Which of 11 crystals of three elements has a band gap of 1.538 eV, within 0.100 eV? The band gap is calculated with vdW-DF-cx in SIESTA, one candidate at a time. For every candidate the mean atomic mass is known in advance:

| candidate | structure | mean atomic mass (u) |
|---|---|---|
| CuSn3O4 | P4mm | 60.46 |
| CaAl2S4 | spinel | 31.75 |
| K2SnF6 | P-3m1 | 34.54 |
| MgZn2O3 | Imm2 | 33.84 |
| Sc2I3Br3 | R3 | 88.79 |
| Hf2SnS6 | C2/m | 74.23 |
| Ga2Ge3Te6 | R3m | 102.09 |
| TaCu3S4 | P-43m | 62.48 |
| Hf3AlN2 | Immm | 98.41 |
| AlGa2Sb3 | Imm2 | 88.62 |
| Ag3AsS3 | R3c | 70.67 |

The choice is guided by earlier results for crystals of three elements: where the mean atomic mass is higher, the band gap is mostly smaller.

The first candidate is Hf2SnS6, with a band gap of 0.391 eV. Below the target. CuSn3O4 has a lower mean atomic mass, 60.46 u, and gives 0.000 eV. CuSn3O4 breaks the rule of thumb by moving away from the target. The mean atomic mass is not the only factor. The search continues from here. Since the value is too low, MgZn2O3 is tried next for its lower mean atomic mass of 33.84 u. It gives 1.571 eV. That matches 1.538 eV within the tolerance. The search stops after three runs.